**The search for a given maximum zone-centre phonon frequency without LO shift among crystals that contain manganese**

This section searches 13 crystals that contain manganese for one whose maximum zone-centre phonon frequency without LO shift equals 308.8 cm⁻¹, allowing a deviation of 20.0 cm⁻¹. Each candidate is calculated separately in UPET 0.3.1 with PET-OMat-S. The following table lists the known mean atomic mass of each candidate.

| candidate | structure | mean atomic mass (u) |
|---|---|---|
| Sr2MnPtO6 | P4/mmm | 52.13 |
| MnZnF6 | Fm-3m | 29.29 |
| NbMn2AlS6 | R3 | 42.21 |
| Mn2In2N3Cl3 | P-6m2 | 48.79 |
| MnPt4 | I4/mmm | 167.05 |
| TaMnAlRh | F-43m | 91.44 |
| Sr2Mn2SiGe | Pmm2 | 64.31 |
| MnFe2CoNi2 | P2/m | 57.16 |
| BaMnPb2 | I4/mmm | 151.67 |
| MnFeC2O6 | R-3 | 23.08 |
| MnGa2Fe | P4/mmm | 62.56 |
| MnGa2O4 | spinel | 36.91 |
| Mn2PtRuP2 | Pmn2_1 | 78.00 |

In selecting candidates, use is made of the observation, based on earlier results for crystals that contain manganese, that a higher mean atomic mass is mostly associated with a lower maximum zone-centre phonon frequency without LO shift.

The search begins with Sr2MnPtO6, for which the calculation gives 637.2 cm⁻¹.

This value is too high, so a crystal with a higher mean atomic mass is considered next: TaMnAlRh, whose mean atomic mass is 91.44 u. It gives 302.8 cm⁻¹.

With this result, the crystal sought has been found, the target of 308.8 cm⁻¹ having been met after two runs.